The question is which pressure gives GeSiC2 (C2/m) a volume per atom of 11.496 Å³, with a tolerance of 0.020 Å³. GFN1-xTB calculations in tblite settle it. The available settings are 0, 1.5, 3 and 6 GPa. No other setting can be run.

First, 6 GPa: the run gives 11.277 Å³. It is known that pressure lowers the volume per atom. Because the current value is too low, the next run used 3 GPa and obtained 11.488 Å³. Since the result is within the tolerance, the search ends.